**Finding the biaxial strain in the (100) plane that gives CsPbBrCl2 (P4/mmm) a chosen mean nearest-neighbour distance**

For CsPbBrCl2 (P4/mmm), I searched for the biaxial strain in the (100) plane that gives a mean nearest-neighbour distance of 3.11 Å within 0.01 Å, using calculations with PBE in Quantum ESPRESSO 7.5. Only -2.4, -1.2, 0, +1.2 and +2.4 % could be used as settings in my runs.

For a starting point I chose 0 %. This gave 3.13 Å.

The value so far was too high. Since stretching a crystal usually moves its atoms apart, I moved to −1.2 %, which gave 3.11 Å. Since this lies within the tolerance, I took it as the final result and stopped.